The task is to find, among 14 crystals of three elements, a crystal whose minimum direct gap lies within 0.20 eV of 3.41 eV. Candidates are calculated one after the other with G0W0@PBE in VASP 6.6.1. Before these calculations, the structures were relaxed with PBEsol. The candidates are listed below together with their known mean atomic masses.

```
candidate         mean atomic mass (u)
NbBiO4 (Cmmm)                    60.98
GaAlP2 (Cm)                      39.66
AlB3N4 (Pm)                      14.43
LiIO4 (I4_1/a)                   32.97
Sc3GaN4 (P-43m)                  32.58
NaTlO2 (R-3m)                    64.84
NbAlO4 (P2_1/c)                  30.65
Mg4H7F (Amm2)                    10.27
Sr3SbN (Pm-3m)                   79.73
LiYO2 (P6_3/mmc)                 31.96
Mg3TeC (Pm-3m)                   42.51
BeSiN2 (I-42d)                   16.28
KHF2 (I4/mcm)                    19.53
ZrTi3O8 (P-4m2)                  30.23
```

Since earlier results for crystals of three elements show that those with a higher mean atomic mass mostly have a smaller minimum direct gap, the mean atomic mass of each candidate offered a guide to where its minimum direct gap would lie.

The first candidate is Mg4H7F, and its minimum direct gap comes out as 7.11 eV.

The result lies above the target. The next candidate therefore has a higher mean atomic mass: GaAlP2, at 39.66 u, which gives 2.38 eV.

The last two results, joined by a straight line, point to a mean atomic mass of about 33.26 u. Running LiIO4 (32.97 u), the nearest remaining, gives 3.58 eV.

With this, the search has found the crystal it was looking for after three runs.